Finding the share of S replaced by O that gives NaBiS2 (I4_1/amd) a chosen formation energy

The question here is at which share of S replaced by O the formation energy of NaBiS2 (I4_1/amd) reaches -1.47 eV/atom, within 0.03 eV/atom. I answered it with r2SCAN calculations in VASP. The calculations can only be done at 0, 25, 50, 75 and 100 %.

The first run, at 50 %, gives -1.02 eV/atom.

The first result is too high. It is not yet clear which way to go. To find out, a run at 0 % follows. It gives -0.86 eV/atom.

The last step went the wrong way. So the next run is at 100 %, on the other side. It gives -1.45 eV/atom.

The result matches -1.47 eV/atom within the tolerance. So the search stops after three runs.